The lattice parameter b of CsGaSeO (Pmm2) should come to 3.9830 Å, within 0.0040 Å. Calculations in VASP 6.6.1 with PBEsol show at which pressure this happens. Runs are possible only at 0, 0.5, 1 and 1.5 GPa.

A run at 0.5 GPa opens the search with 4.0105 Å. The current result is too high. It is known that pressure usually shortens the lattice parameters. This points to 1.5 GPa, which gives 3.9588 Å.

A straight line through the last two results puts the target at roughly 1.03 GPa. At 1 GPa, the nearest setting available, the value is 3.9841 Å. This meets the target of 3.9830 Å within the tolerance, and the search stops.